### Finding a chosen density in one of the crystals that contain sulfur

Goal: find among 13 crystals that contain sulfur one with a density of 3.81 g/cm³ within 0.10 g/cm³. Candidates are calculated one after another using PBEsol in VASP.

The table lists the mean atomic mass of all candidates, known beforehand.

```
candidate,mean atomic mass (u)
MgCdS2 (Cm),50.21
Mg3ZnBe2Cd2S8 (P2),39.85
HfSnS4 (R-3m),70.91
GaAuSnS4 (I-4),73.38
TaCu3Se2S2 (Cmm2),74.21
TaNbS5 (Immm),62.02
ZnCd5Se3S3 (P3m1),80.04
BeHg2Te2S (Imm2),116.24
Sn7PbTe4Se2S2 (P1),110.66
Na2HgSnTe2S2 (Fmm2),85.58
AlGa3Cd2S8 (C2),51.25
K3NaS2O8 (P-3m1),23.74
MgGeSnS3 (P3m1),51.97
```

The search relies on earlier results for crystals that contain sulfur. In these, the density is mostly higher where the mean atomic mass is higher.

First: K3NaS2O8. Result: 2.72 g/cm³.

That is too low. Next comes a crystal with a higher mean atomic mass: MgCdS2, at 50.21 u. It gives 3.53 g/cm³.

By a straight line through the last two points, the target lies at a mean atomic mass of about 59.36 u. The next pick is TaNbS5 (62.02 u), which gives 4.32 g/cm³.

Drawing a straight line through the last two results gives a mean atomic mass of about 54.40 u. MgGeSnS3, at 51.97 u, is the nearest candidate left. Its result is 4.26 g/cm³.

The value is too high, so the search moves to a lower mean atomic mass. AlGa3Cd2S8 has 51.25 u, and its result is 3.85 g/cm³.

The target was 3.81 g/cm³. This crystal meets it. No further candidates are needed.